Among 8 crystals of space group R-3m, a crystal with a maximum atomic spin moment of 2.5 μB, within 0.1 μB, is sought. Calculations with optB88-vdW in SIESTA are carried out for one candidate after another. The geometries were taken from an earlier relaxation with PBE.

Listed below, for each candidate, is the density of states near the Fermi level as obtained in earlier calculations.

| candidate | DOS within 0.2 eV of the Fermi level (states/eV per atom) |
|---|---|
| Lu2Al3Fe | 0.8 |
| La2Al3Fe | 0.9 |
| NiPt | 1.5 |
| NiAu | 1.3 |
| CoPt | 1.1 |
| FeCu4 | 0.5 |
| Y2Al3Fe | 0.9 |
| Co3Cu3Sn2 | 1.1 |

A trend known from earlier results for crystals of space group R-3m was used: a higher density of states near the Fermi level mostly goes with a smaller maximum atomic spin moment. The first candidate is NiPt, and its maximum atomic spin moment comes out as 0.8 μB. A crystal with a lower density of states near the Fermi level is required, as the last value is too low. Lu2Al3Fe, whose density of states near the Fermi level is 0.8 states/eV per atom, yields 2.1 μB. A straight line through the last two results puts the target at a density of states near the Fermi level of about 0.6 states/eV per atom. Of the remaining candidates, FeCu4 comes closest with 0.5 states/eV per atom, and it gives 2.5 μB. The target 2.5 μB is thereby met, so this crystal was taken as the one looked for.